This search looks for a substitution energy of −3.007 eV, within 0.200 eV, among 12 point defects in crystals that contain aluminium, calculating one candidate at a time with MACE-MPA-0+D3(BJ) in MACE. The table lists the change in volume per atom for each candidate, taken from earlier calculations.

\begin{tabular}{lrrr}
\hline
candidate & crystal structure & defect & change in volume (\%) \\
\hline
ZnAl2O4 & spinel & Sn-doped, cell of 28 atoms & 3.0 \\
AlBN2 & P3m1 & Si-doped, cell of 36 atoms & 2.3 \\
AlGaBi2O6 & R3 & Ti-doped, cell of 40 atoms & -1.6 \\
Al2Ru & Fddd & Fe-doped, cell of 48 atoms & -0.4 \\
Al4Ga2P3N3 & P3m1 & In-doped, cell of 48 atoms & 0.7 \\
Sc5AlN6 & P2/m & S-doped, cell of 24 atoms & 4.1 \\
GaAlAs2 & P3m1 & Hg-doped, cell of 36 atoms & 1.3 \\
AlGaH6 & Imma & Sn-doped, cell of 32 atoms & 5.9 \\
Al2In4Sb5P & P3m1 & Te-doped, cell of 36 atoms & 0.1 \\
GaAlP2 & P-4m2 & Zn-doped, cell of 32 atoms & 0.3 \\
AlCuO2 & R-3m & Ge-doped, +0.8\% biaxial strain in the (0001) plane, cell of 28 atoms & 1.0 \\
Al2GaInN4 & I-4 & Sn-doped, cell of 32 atoms & 2.8 \\
\hline
\end{tabular}

In earlier results for point defects in crystals that contain aluminium, those with a larger change in volume per atom mostly have a higher substitution energy. The choice of candidate follows this trend.

The search starts with Te-doped Al2In4Sb5P, which gives −0.326 eV.

A smaller change in volume per atom should lower the result, so Ti-doped AlGaBi2O6 (−1.6 %) follows and gives −3.015 eV.

This crystal fits the target, and no further candidates are needed.